## Which of the crystals of three elements has the wanted Debye temperature?

We have 8 crystals of three elements. We look for one with a Debye temperature of 497.62 K, within 9.00 K. Each candidate is calculated separately with SCAN, using GPAW 26.7.0.

Each candidate comes with a known mean atomic mass, shown in the table.

| candidate | mean atomic mass (u) |
|---|---|
| ZrPtGe (half-Heusler) | 119.6 |
| Rb3AuO (Pm-3m) | 93.9 |
| ZnBeS2 (P-4m2) | 34.6 |
| Na3AuO (Pm-3m) | 56.4 |
| HfNiSi (half-Heusler) | 88.4 |
| CaLiH3 (cubic perovskite) | 10.0 |
| Li3AuO (Pm-3m) | 46.8 |
| HfNiGe (half-Heusler) | 103.3 |

Among crystals of three elements, a higher mean atomic mass mostly goes with a lower Debye temperature. This is known from earlier results, and it guides our choice.

The first candidate is CaLiH3. Its Debye temperature comes out as 868.70 K. This is too high. So we pick a crystal with a higher mean atomic mass: HfNiSi, with 88.4 u. It gives 430.13 K. We are too low. A crystal with a lower mean atomic mass should help. Na3AuO has 56.4 u and gives 269.18 K. The value for Na3AuO went away from the target. The mean atomic mass is clearly not the only factor. The search continues. We are too low. A crystal with a lower mean atomic mass should help. ZnBeS2 has 34.6 u and gives 493.49 K. The search ends here, since this crystal is the one we looked for.